## Screening crystals that contain magnesium by band gap

The search covers 11 crystals that contain magnesium. The goal is a band gap within 0.06 eV of 1.66 eV, computed with r2SCAN+rVV10 in VASP 6.6.1 for one candidate after another. The geometries come from a prior relaxation with r2SCAN.

The mean atomic mass of each candidate is already known:

| candidate | structure | mean atomic mass (u) |
|---|---|---|
| Mg3CoF8 | C2/m | 24 |
| MgZnSi2As4 | I-4 | 56 |
| Mg2TaN3 | C2/m | 45 |
| MgMn6Ge3Sn3 | P-6m2 | 71 |
| Mg2ZnCoF8 | P-1 | 27 |
| MgZn3O4 | Cc | 36 |
| Mg2ScNbO6 | P4/mmm | 28 |
| MgZn2CdO4 | Pm | 41 |
| MgZnCd2O4 | Cmc2_1 | 47 |
| MgGeP2 | Pna2_1 | 40 |
| Mg2Ge2Te3Se2S | Cm | 77 |

Earlier results for crystals that contain magnesium show that those with a higher mean atomic mass mostly have a smaller band gap. This guides the choice.

For MgZn3O4, the first candidate, the calculated band gap is 1.78 eV.

To bring the value down, the next choice has a higher mean atomic mass: MgGeP2, with 40 u, giving 1.68 eV.

With this result, the crystal fits the target of 1.66 eV, and no further candidates are needed. The search took two runs.